## A target change in volume per atom among mercury-doped crystals

Here's a search through 11 mercury-doped crystals for a change in volume per atom of 4.239 % (tolerance 0.100 %). Each change in volume per atom is a PBEsol calculation in VASP, done one candidate at a time.

For each candidate, the distance to the site's neighbours is already available from earlier calculations:

| candidate | crystal structure | defect | mean distance to neighbours (Å) |
|---|---|---|---|
| AlGaIn2Sb4 | Pmm2 | Hg-doped, cell of 32 atoms | 2.7713 |
| GaAlN2 | Pmc2_1 | Hg-doped, cell of 32 atoms | 2.2165 |
| Ga4CdBi4S | Cm | Hg-doped, cell of 30 atoms | 2.8163 |
| AlGa2N3 | Cmc2_1 | Hg-doped, cell of 24 atoms | 2.1929 |
| GaCuSn2O6 | R3 | Hg-doped, cell of 40 atoms | 2.3793 |
| Al4NiCu | P3m1 | Hg-doped, cell of 24 atoms | 2.6947 |
| KMgF3 | cubic perovskite | Hg-doped, cell of 35 atoms | 2.8440 |
| AlGa3PN3 | P3m1 | Hg-doped, cell of 32 atoms | 2.2501 |
| Li3PO4 | P-43n | Hg-doped, cell of 32 atoms | 2.5071 |
| Al3Ga | Cmmm | Hg-doped, cell of 32 atoms | 2.9118 |
| GaAgSeS | P-4 | Hg-doped, cell of 32 atoms | 2.5187 |

Looking at earlier results for mercury-doped crystals, those with a larger distance to the site's neighbours tend to have a smaller change in volume per atom. I used that to pick candidates. First up: Hg-doped GaAlN2, with a change in volume per atom of 2.572 %. The value falls short, so the search moves to a smaller distance to the site's neighbours. Hg-doped AlGa2N3, with 2.1929 Å, comes out at 4.245 %. This crystal fits 4.239 %, which means the search is over after two runs.